Target minimum direct gap: a search through crystals of space group P3m1

The question is which of 12 crystals of space group P3m1 has a minimum direct gap of 0.981 eV, within 0.070 eV. The minimum direct gap is calculated with r2SCAN+D3(BJ) in the unnamed code, one candidate at a time. Earlier calculations give the formation energy for every candidate. The table lists them.

| candidate | formation energy (eV/atom) |
|---|---|
| GaIn3Se3S | −0.67 |
| Mg3Te2Se | −1.15 |
| Zr2Hf3Se7S3 | −1.66 |
| AlAgTe2 | −0.28 |
| LiPO2 | −1.53 |
| AsTeI | −0.24 |
| TiSn2SeS5 | −0.86 |
| In4Se3S | −0.69 |
| ZrSn2SeS5 | −0.99 |
| Zn2Cd4TeS5 | −0.81 |
| Mo2Te3Se | −0.39 |
| Hf4PtSe8S2 | −1.39 |

Guide for the search: earlier results for crystals of space group P3m1. In these, the minimum direct gap is mostly smaller where the formation energy is higher. The first calculation is for Zr2Hf3Se7S3. The result is 1.324 eV. Since the value is too high, LiPO2 follows. Its formation energy of −1.53 eV/atom is higher. The calculation gives 2.558 eV. With LiPO2, the value moved the wrong way. So the formation energy alone does not decide the outcome. Since the value is too high, Mo2Te3Se follows. Its formation energy of −0.39 eV/atom is higher. The calculation gives 0.849 eV. Since the value is too low, In4Se3S follows. Its formation energy of −0.69 eV/atom is lower. The calculation gives 0.941 eV. The tolerance is met. This crystal is the result of the search.